# Which of the crystals that contain germanium has the wanted minimum direct gap

Goal: a minimum direct gap of 4.8 eV, with a tolerance of 0.2 eV. Candidates: 10 crystals that contain germanium. Method: HSE06@PBE in GPAW, one crystal per run. All crystals were relaxed with PBE first. Already at hand is the mean atomic mass of every candidate:

| candidate | mean atomic mass (u) |
|---|---|
| Na4GeCS6 (Cm) | 30.7 |
| LaNbGe2O6 (Amm2) | 47.3 |
| Cd2SiGeN4 (Pc) | 47.7 |
| SiGeO4 (P2_12_12) | 27.5 |
| Si3GeO8 (P-4m2) | 23.7 |
| GeSnO4 (P2_1) | 42.6 |
| GePbB2O6 (R-3) | 39.7 |
| RbGeI3 (cubic perovskite) | 107.8 |
| ZrHfGe2Se8 (P2) | 87.2 |
| MgCdGe2O4 (Pm) | 43.2 |

In earlier results on crystals that contain germanium, mean atomic masses and minimum direct gaps mostly move in opposite directions: a higher mean atomic mass, a smaller minimum direct gap. That guides the choice.

The first candidate is RbGeI3. Its minimum direct gap comes out as 1.1 eV.

To bring the value up, the next candidate has a lower mean atomic mass: Cd2SiGeN4 (47.7 u). It returns 2.6 eV.

The last result is below the target, so the search moves to a lower mean atomic mass. Si3GeO8, with 23.7 u, gives 6.6 eV.

A straight line through the last two results puts the target at a mean atomic mass of about 34.5 u. Closest among those left is Na4GeCS6 (30.7 u), which gives 2.4 eV.

The last two points suggest, on a straight line, a mean atomic mass of about 26.7 u. With 27.5 u, SiGeO4 is the closest remaining choice, giving 4.8 eV.

This is the crystal that was looked for.